Among 12 films that contain aluminium, I searched for one with an electron affinity within 0.07 eV of 4.15 eV, calculating the candidates one at a time with r2SCAN in VASP. The structures used here were relaxed beforehand with PBE.

Earlier calculations give the band gap of all candidates, as listed below.

| candidate | crystal structure | film | band gap (eV) |
|---|---|---|---|
| AlN(10-10) | wurtzite | 13.5 Å | 3.16 |
| AlInP2(11-20) | R3m | 10.1 Å | 1.42 |
| LiAlO2(11-20) | R-3m | 5.7 Å | 4.20 |
| ScAlO3(001) | Pnma | 5.0 Å | 3.70 |
| AlGa2In3N6(10-10) | P31m | 15.2 Å | 0.99 |
| Al3Ga2As5(100) | – | 8 Å, As at the surface | 1.47 |
| Al3Ga2SbAs4(11-20) | R3m | 8.2 Å | 1.24 |
| Al2Ga2BiSb2As(11-20) | – | 9 Å, As at the surface | 0.89 |
| Al2PN(11-20) | R3m | 8.7 Å | 1.11 |
| Al2O3(110) | C2/m | 8.6 Å | 3.84 |
| Al5AsP4(11-20) | R3m | 7.8 Å | 1.65 |
| Al2Ga2InSb5(11-20) | R3m | 4.5 Å | 1.40 |

I relied on a trend seen in earlier results for films that contain aluminium: where the band gap is larger, the electron affinity mostly falls. For the first candidate, AlN(10-10), the electron affinity is 2.68 eV. That is too low, so I turned next to a crystal with a smaller band gap: AlGa2In3N6(10-10), whose band gap is 0.99 eV. It gives 4.45 eV. A straight line through the last two results puts the target at a band gap of about 1.36 eV. Of the remaining candidates, Al2Ga2InSb5(11-20) comes nearest, at 1.40 eV. It gives 3.77 eV. A straight line through the last two results puts the target at a band gap of about 1.17 eV. Of the remaining candidates, Al2PN(11-20) comes closest (1.11 eV), and it gives 4.12 eV. This is the crystal sought, with a value that matches 4.15 eV within the tolerance.